The aim was to find the biaxial strain in the (0001) plane that brings the volume per atom of Ba2TeS (R-3m) to 38.2 Å³, within 0.1 Å³. I calculated it with r2SCAN in GPAW 26.7.0. The answer has to come from runs at -1.5, -0.75, 0, +0.75 and +1.5 %, as I cannot run at any other setting.

My first run was at +0.75 %, and the result is 38.8 Å³.

The current value is too high. From physics, stretching a crystal usually gives it more volume. The next setting is therefore 0 %, and there the value is 38.5 Å³.

Taking the last two runs and joining them by a straight line gives about −0.75 % for the target. Running −0.75 %, the closest available, gives 38.1 Å³.

This is within the tolerance, so I ended the search here.